Question: at which thickness of a film with (110) faces does the ionisation energy of GaSb (zinc blende) reach 4.800 eV, within 0.006 eV? Calculations with r2SCAN in VASP 6.6.1 answer it. Runs are available only at 6.5, 8.6, 10.8 and 13 Å.

The first run is at 10.8 Å. It gives 4.699 eV. The value is below the target. With one run the direction is not known, so the second run is at 13 Å. Result: 4.680 eV.

Moving in that direction does not help. At 6.5 Å, on the other side, the result is 4.798 eV. That is close enough to 4.800 eV. Search done after three runs.

The runs above are collected in the following table, oldest first.

```
thickness (Å)  ionisation energy (eV)
10.8                            4.699
13                              4.680
6.5                             4.798
```